Out of 15 crystals of four elements, the goal is one with a density of 8.237 g/cm³, within 0.300 g/cm³. Candidates are calculated one after another with PET-OMat-S in UPET. For each candidate the mean atomic mass is already available:

```
candidate,mean atomic mass (u)
Mg8Te3Se4S (P3m1),57.8
Zn2CuAuGe2 (R3m),89.4
Sc2AlGa3N6 (P2/m),34.2
Cs2SnPbCl6 (P4/mmm),80.4
MgCd2Se2S (Imm2),73.2
MnCoPdPt (Pmmm),103.8
AlNiCuMo (Pmmm),61.3
HfVRuN3 (I4mm),62.1
NaAgB2S4 (I422),35.1
Al2Ga3InN6 (P31m),38.5
Ba3ZrTi2O9 (P4mm),49.5
MnAlNiAu (Pmmm),84.4
LaNdAl2Si2 (Imm2),65.5
CdHgTeSe (R3m),129.9
Hf2MoCN2 (P3m1),82.2
```

Earlier results for crystals of four elements show that those with a higher mean atomic mass mostly have a higher density. That is a useful guide when choosing the next candidate.

1. First up is LaNdAl2Si2, with a density of 4.870 g/cm³.
2. We are below the target, so I chose Zn2CuAuGe2, which has a higher mean atomic mass (89.4 u). The calculation gives 8.322 g/cm³.

So this crystal is the one, found after two runs.